Locating the share of Si replaced by Ge at which LiGaSi (half-Heusler) reaches a target Debye temperature

For LiGaSi (half-Heusler), we vary the share of Si replaced by Ge until the Debye temperature matches 441.4 K within 7.0 K. All runs use PET-OMat-S in UPET. The available settings are limited to 0, 25, 50, 75 and 100 %.

We start at 0 % and obtain 475.9 K. Because the first run already sits at the end of the available range and its result is too high, the search continues on the one remaining side with 50 %, which yields 405.1 K.

The last two runs define a straight line that meets the target at about 24 %. We therefore calculate at 25 %, the nearest option, which gives 441.5 K. The result meets the target of 441.4 K within the tolerance, so the search stops after three runs.